Crystals of two elements screened for elastic constant C11

Among 9 crystals of two elements, I searched for one with an elastic constant C11 of 437.89 GPa, within 20.00 GPa. The calculations used PBE in VASP, one candidate per run. Here is the mean nearest-neighbour distance of each candidate, taken from earlier calculations.

| candidate | mean nearest-neighbour distance (Å) |
|---|---|
| ZrB2 (P6/mmm) | 2.0699 |
| HgS (zinc blende) | 2.5990 |
| Ag3Pt (Cu3Au type) | 2.8902 |
| ZnPb (CsCl type) | 3.1702 |
| ZrO2 (I4_1/amd) | 2.0837 |
| GeC7 (P-43m) | 1.6547 |
| NbAl (P4/mmm) | 2.8251 |
| SiC7 (P-43m) | 1.6346 |
| NbCu (NiAs type) | 2.4849 |

Earlier results for crystals of two elements show that those with a larger mean nearest-neighbour distance mostly have a lower elastic constant C11. I used that to choose among the candidates. The first candidate is ZnPb. Its elastic constant C11 comes out as 48.25 GPa. The value is too low. Next came NbCu, with a smaller mean nearest-neighbour distance of 2.4849 Å. That gives 171.76 GPa. Too low, so I picked ZrB2, whose mean nearest-neighbour distance is smaller at 2.0699 Å. Its result is 565.44 GPa. Joining the last two results with a straight line, the target falls at a mean nearest-neighbour distance of about 2.2044 Å. Of the remaining crystals, ZrO2 is closest, at 2.0837 Å. It gives 309.37 GPa. The short answer is that the search found nothing. In total it took four runs. Based on what we computed and on the search rule, the mean nearest-neighbour distance we need lies between 2.0699 Å and 2.0837 Å. I went through the candidates we had not tried yet. None of them has a mean nearest-neighbour distance in that range. The best we got was 565.44 GPa, for ZrB2.